For Si3Ge (P2_1/m), the pressure is varied until the mean nearest-neighbour distance comes within 0.0020 Å of 2.3350 Å. All runs use r2SCAN in GPAW. No setting other than 0, 1.5, 3 and 4.5 GPa is open for a run.

First run: 2.3691 Å at 0 GPa. The last result was too high. The choice of the next setting follows from the fact that pressure usually brings the atoms closer together. That setting is 3 GPa. It yields 2.3450 Å. A linear estimate from the last two runs puts the target near 4.2 GPa. The run is made at 4.5 GPa, the closest available setting. The result is 2.3340 Å. The result meets the target within the tolerance. No further runs are needed.